**ZrHfO4 (P-4m2) and its volume per atom: a scan of biaxial strain in the (001) plane**

The aim is to find the biaxial strain in the (001) plane at which the volume per atom of ZrHfO4 (P-4m2) reaches 11.24 Å³, to within 0.03 Å³. This is determined from calculations with PBE in Quantum ESPRESSO 7.5. Runs can be carried out at -1.2, 0, +1.2 and +2.4 %, and nowhere in between.

The first run, at 0 %, gives 11.44 Å³. At this stage the result is too high. It is known that stretching a crystal usually gives it more volume, so the search moved to −1.2 %, which gave 11.23 Å³. That is close enough to the target of 11.24 Å³, and the search stops after two runs.